At which pressure does the electron–phonon coupling constant of TaC (rock salt) come to 0.742, within 0.007? I answered this with calculations using PBEsol in the unnamed plane-wave code. Only 0, 5, 10 and 15 GPa can be used as settings.

I started at 0 GPa, which gives 0.761. First run: an extreme setting, and the value is too high. There is nothing further out in that direction, so the search moves the other way. 5 GPa gives 0.727. The search ends without a setting inside the tolerance. Settings 0 GPa and 5 GPa are neighbours and bracket the target of 0.742, yet both miss it. I report 5 GPa as the closest, giving 0.727, and a linear interpolation between 0 GPa and 5 GPa places the target at roughly 2.8 GPa.